Target transverse speed of sound: a search through crystals that contain platinum

Target: a transverse speed of sound of 1.893 km/s, within 0.040 km/s. Candidates: 10 crystals that contain platinum. Each is calculated in turn with EAM in LAMMPS.

For each candidate, the volume per atom was calculated earlier. The table below collects these values.

| candidate | structure | volume per atom (Å³) |
|---|---|---|
| TaAgPt3 | Cm | 15.9 |
| Fe2Co3Cu2Pt7 | P4mm | 12.9 |
| Ta3Pt | Pm-3n | 18.1 |
| NiCu2Pt | I4/mmm | 11.7 |
| Co2Ni5Pt | I4/mmm | 11.2 |
| Co3Pd3Pt2 | P4mm | 13.3 |
| TiAu4Pt4 | Cm | 16.1 |
| Ni2PdPt | I4/mmm | 12.8 |
| CoNi2Pt3 | P4/mmm | 12.7 |
| Fe5Ni4Pt | Pmmm | 11.5 |

Among crystals that contain platinum, a larger volume per atom mostly goes with a lower transverse speed of sound. Earlier results show this. The search uses it as a guide.

The first calculation is for TaAgPt3. The result is 1.218 km/s. The last result is too low. A crystal with a smaller volume per atom is next. This is NiCu2Pt, with a volume per atom of 11.7 Å³. It gives 2.092 km/s. Linear estimate: volume per atom of about 12.7 Å³. Nearest remaining candidate: CoNi2Pt3, at 12.7 Å³. Result: 1.897 km/s. The condition is fulfilled by this crystal. No further candidates are examined.